The question was at which pressure the volume per atom of Sn (I4_1/amd) would reach 26.0 Å³, within 0.1 Å³, and we answered it with PBEsol calculations in VASP. Only the settings 0, 1, 2 and 3 GPa are admissible for the calculations.

At 0 GPa, the starting point, the calculation gave 26.9 Å³. Since pressure lowers the volume per atom, and our value was too high, we went to 2 GPa next. It came out at 26.0 Å³. This was close enough to 26.0 Å³, so no further runs were needed.